**Search among crystals of space group Ima2 for a given mean nearest-neighbour distance**

Which of 12 crystals of space group Ima2 has a mean nearest-neighbour distance of 2.84 Å, within 0.03 Å? The mean nearest-neighbour distance is calculated with SevenNet-0 in SevenNet, one candidate at a time. Already available for all candidates is the mean atomic mass:

```
candidate,mean atomic mass (u)
Ca2Sc2O5,28
ZnCdTeSe,96
FeSiGe,52
GaInSb2,107
TaRuSi,103
Al3BSbAs3,55
Al2SbAs,63
CdSnTeSe,109
Al3GaSbAs3,62
MgSnTeSe,87
Ca2In2O5,43
Ga2AsP,61
```

For crystals of space group Ima2, a higher mean atomic mass has mostly been found together with a larger mean nearest-neighbour distance in earlier results. The next candidate was selected on this basis. ZnCdTeSe is calculated first: 2.61 Å. Below target, hence a candidate with a higher mean atomic mass: CdSnTeSe (mean atomic mass 109 u) gives 2.83 Å. The crystal sought is therefore this one. No further candidates were examined.